**Which of the crystals of space group P-4m2 that contain oxygen has the wanted elastic constant C11?**

We look for a crystal with an elastic constant C11 of 107.3 GPa, within 2.0 GPa. There are 10 crystals of space group P-4m2 that contain oxygen to choose from. Each candidate is calculated on its own, with PBEsol in the unnamed plane-wave code.

Here is the formation energy for each candidate, taken from earlier calculations.

```
candidate  formation energy (eV/atom)
MgZnO2                          -2.05
MgZnCd2O4                       -1.51
Mg2ZnCdO4                       -1.93
ZnCuO2                          -0.89
Zn3CdO4                         -1.33
ZrHfO4                          -3.51
Gd2O3                           -3.33
Cd2SeO                          -0.73
Zn2SeO                          -0.95
MgCdO2                          -1.81
```

For crystals of space group P-4m2 that contain oxygen, earlier results show that a higher formation energy mostly goes with a lower elastic constant C11. We use this to pick the next candidate.

For Zn3CdO4, the first candidate, the elastic constant C11 is 192.4 GPa. The result is too high. Next comes a crystal with a higher formation energy. We take Cd2SeO (-0.73 eV/atom) and get 107.9 GPa. This matches the target of 107.3 GPa. The search ends here.